# Search for a given band gap among crystals of space group I-4m2 that contain carbon

The search looked for a band gap of 1.419 eV, within 0.060 eV, among 13 crystals of space group I-4m2 that contain carbon. Each candidate was calculated in turn in GPAW at the PBE level.

The mean nearest-neighbour distance of each candidate, known from earlier calculations, was as follows.

| candidate | mean nearest-neighbour distance (Å) |
|---|---|
| Si2PbC3 | 1.978 |
| GePb3C2 | 2.427 |
| GeSn3C2 | 2.315 |
| Si2SnC3 | 1.962 |
| CO2 | 1.401 |
| Si5C | 2.179 |
| TiSi2C3 | 1.930 |
| Ge4SnC5 | 2.026 |
| Ti4CS | 2.152 |
| Ge2Pb3C | 2.587 |
| Si2GeC3 | 1.920 |
| Si4SnC5 | 1.937 |
| WMoC | 2.083 |

The search was guided by a trend seen earlier for crystals of space group I-4m2 that contain carbon: where the mean nearest-neighbour distance was larger, the band gap was mostly smaller.

The search began with Si2PbC3, which gave 1.119 eV. The value lay below the target, so Si4SnC5, with a smaller mean nearest-neighbour distance (1.937 Å), followed. It gave 1.133 eV. The result was too low, so a crystal with a smaller mean nearest-neighbour distance was taken next: Si2GeC3, whose mean nearest-neighbour distance is 1.920 Å. It gave 1.444 eV. As this crystal met the target of 1.419 eV, it was taken as the result of the search.